### Finding the share of Co replaced by In that gives LiCoO2 (R-3m) the density we want

Here we're looking for the share of Co replaced by In that gives LiCoO2 (R-3m) a density of 5.44 g/cm³, within 0.04 g/cm³. The calculations are done with PBEsol in VASP. Keep in mind that the choices are 0, 33.3, 66.7 and 100 %. We can't do a run at any other setting.

First try: 0 %, which gives 5.15 g/cm³.

Here the first run already used the outermost setting and landed too low. With only one side left to try, we take 66.7 %, and the result is 5.62 g/cm³.

A linear estimate based on the last two runs says about 41 %. The nearest setting we have is 33.3 %, giving 5.43 g/cm³.

This is close enough to 5.44 g/cm³, within the tolerance, so the search is done after three runs.